This section concerns the pressure needed for the lattice parameter a of TiAlBi2O6 (P4/mmm) to reach 3.881 Å, within a tolerance of 0.002 Å. I ran PBE calculations in VASP at successive settings. Calculations can be carried out only at the following settings: 0, 1.5, 3 and 6 GPa.

The first run, at 0 GPa, gave 3.895 Å. Given that pressure usually shortens the lattice parameters, and that the value so far was too high, the appropriate next setting was 3 GPa. At this setting I found 3.875 Å. A linear estimate from the last two runs places the target near 2.1 GPa. I therefore ran at 1.5 GPa, the closest setting available, and obtained 3.885 Å. For the adjacent settings 1.5 GPa and 3 GPa, the results enclose 3.881 Å but remain outside the tolerance. I found the closest agreement for 1.5 GPa, with 3.885 Å. Linear interpolation between 1.5 GPa and 3 GPa suggests that the target corresponds to about 2.1 GPa.